Candidates: 8 films that contain molybdenum. Wanted: a work function of 3.80 eV, tolerance 0.03 eV. The work function is computed candidate by candidate with r2SCAN+SOC in the unnamed code. Earlier calculations give the mean nearest-neighbour distance for every candidate. These values are listed here.

| candidate | crystal structure | film | mean nearest-neighbour distance (Å) |
|---|---|---|---|
| W3Mo(010) | Cmmm | 6.7 Å | 2.6811 |
| TiMo8(110) | I4/mmm | 13.3 Å | 2.6755 |
| MoP(11-20) | WC type | 4.9 Å | 2.3973 |
| TaMoN(110) | P4/nmm | 4.3 Å | 2.1555 |
| Ti2ReMoSi2(10-10) | – | 8 Å, Mo at the surface | 2.4814 |
| Ta3WMo2(110) | P4/mmm | 9.0 Å | 2.7287 |
| TiMo(010) | Cmmm | 9.3 Å | 2.6629 |
| V6Mo(11-20) | R-3 | 5.6 Å | 2.4550 |

Earlier results for films that contain molybdenum show a trend. Those with a larger mean nearest-neighbour distance mostly have a larger work function. This guides the choice of the next candidate.

First: TiMo(010). Result: 4.71 eV. Too high. So the next pick has a smaller mean nearest-neighbour distance. TaMoN(110), with 2.1555 Å, gives 3.80 eV. The target was 3.80 eV. This crystal meets it. No further candidates are needed.